### Finding the pressure that gives H2SeC4N (P2_1/c) a chosen density

At what pressure does the density of H2SeC4N (P2_1/c) reach 2.40 g/cm³, to within 0.01 g/cm³? We answer this with calculations using HSE06+D3 in VASP. We can carry out runs at 0, 0.5, 1 and 1.5 GPa and at no other settings.

At 1.5 GPa, the starting point, the result is 2.57 g/cm³.

So far the value is too high. Physics gives a clear hint here: pressure raises the density. Following that hint, we move to 1 GPa and obtain 2.49 g/cm³.

The last two points, joined by a straight line, reach the target at about 0.44 GPa. At 0.5 GPa, the nearest setting, the result is 2.41 g/cm³.

The run at 0.5 GPa, with 2.41 g/cm³, meets the target, and we stop after three runs.